**Search of crystals of space group R3 that contain oxygen for a wanted lattice parameter c**

The question was which of 9 crystals of space group R3 that contain oxygen has a lattice parameter c of 14.001 Å, within 0.020 Å. The lattice parameter c was calculated with WC in GPAW, for one candidate at a time. Known values of the mean atomic mass for all candidates are listed below.

| candidate | mean atomic mass (u) |
|---|---|
| HfZn2SnO6 | 52 |
| ScIn3O6 | 49 |
| ScGa2InO6 | 40 |
| Li2NbBiO6 | 41 |
| ScGaIn2O6 | 44 |
| ScGa3O6 | 35 |
| HfZn2GeO6 | 48 |
| ScAl2InO6 | 31 |
| Na2TaNbO6 | 42 |

In the search, use was made of earlier results for crystals of space group R3 that contain oxygen, which show that a larger lattice parameter c is mostly found together with a higher mean atomic mass.

The first calculation was done for ScIn3O6 and gave a lattice parameter c of 14.473 Å.

To bring the result down, ScGa2InO6 was taken next, as its mean atomic mass of 40 u is lower. It gave 13.946 Å.

The last two results, joined by a straight line, reach the target at a mean atomic mass of about 41 u. The candidate nearest to this, Li2NbBiO6 (41 u), gave 13.990 Å.

The tolerance is met, so this is the crystal that was being looked for.